# Searching crystals of four elements for a target minimum direct gap

Using PBE in Quantum ESPRESSO, we calculate the minimum direct gap of candidates from a set of 8 crystals of four elements, one at a time, until one lies within 0.1 eV of 1.9 eV.

We start from the formation energy of each candidate, which earlier calculations provide. The table shows the values.

\begin{tabular}{lrr}
\hline
candidate & structure & formation energy (eV/atom) \\
\hline
Ge2SnTe2Se & P3m1 & -0.20 \\
Zn6TeSe4S & P3m1 & -0.65 \\
Sn4PbTe4S & R3m & -0.33 \\
SnPbSeS & R3m & -0.49 \\
ZnSn3Te3Se & R3m & -0.23 \\
Ba2TiSi2O8 & P4bm & -3.03 \\
ScNbSi2O8 & I-4m2 & -2.85 \\
AlGaCu2S4 & I-4 & -0.70 \\
\hline
\end{tabular}

Earlier results for crystals of four elements show that those with a higher formation energy mostly have a smaller minimum direct gap. We use this to guide the choice.

We start with Ba2TiSi2O8, which gives 3.9 eV.

We are above the target. The next crystal, AlGaCu2S4, has a higher formation energy (-0.70 eV/atom) and gives 1.1 eV.

Since the result is too low, the next candidate should have a lower formation energy. We take ScNbSi2O8 (-2.85 eV/atom) and get 3.0 eV.

The search stops here with no hit. Judging from the results and the selection rule, the formation energy of the wanted crystal should lie between -2.85 eV/atom and -0.70 eV/atom, and no candidate left on the list has a formation energy in that window. For reference, the nearest value came from AlGaCu2S4: 1.1 eV.